One at a time, 9 crystals that contain nitrogen are examined with PW91 in ABINIT 10.8.3 to find a crystal whose band gap comes to 0.8 eV, within 0.1 eV. The crystal structures used here had previously been relaxed with PBEsol. The mean atomic mass is already known for each candidate and is listed in the following table.

```
candidate	structure	mean atomic mass (u)
AlGa2BN4	Pm	29
RuWCN	Pmm2	78
TiN	rock salt	31
YScInN3	P3m1	48
ZrHfTiN3	P3m1	60
ScGa2N3	P3m1	38
Ta2N	P-31m	125
RbAlH8N4	P4/n	13
Ga2AsN	P3m1	57
```

Previous results for crystals that contain nitrogen reveal that the mean atomic mass and the band gap tend to move in opposite directions, those with a higher mean atomic mass mostly having a smaller band gap. This helps to narrow the search. The first candidate is TiN, whose band gap comes out as 0.0 eV. Since the value is too low, the next candidate should have a lower mean atomic mass. RbAlH8N4, with 13 u, gives 3.4 eV. The target should lie near a mean atomic mass of 27 u, by a straight line through the last two results. AlGa2BN4 has 29 u, the nearest value left. The calculation gives 3.0 eV. The search ends without a candidate to propose. Its guiding rule and the values computed so far narrow the mean atomic mass of the desired crystal to the range from 29 u to 31 u, and no candidate left untried falls inside it. Of the crystals examined, TiN came closest, at 0.0 eV.